### Choice of biaxial strain in the (110) plane for a target in-plane stress of TaNbCu6Te8 (P-42m)

For TaNbCu6Te8 (P-42m), the biaxial strain in the (110) plane giving an in-plane stress of 1.135 GPa (within 0.100 GPa) is determined by PBEsol calculations in GPAW 26.7.0. Runs can be made at -1.6, -0.8, +0.8 and +1.6 % and at no other settings.

The run at −1.6 % comes first and gives −1.281 GPa. Because more stretching needs more tensile stress, a value that is too low points to the next setting, −0.8 %. It gives −0.618 GPa.

A straight line through the two latest results meets the target near +1.32 %, so +1.6 % is run next. It gives 1.147 GPa. The result is within tolerance, which ends the search after three runs.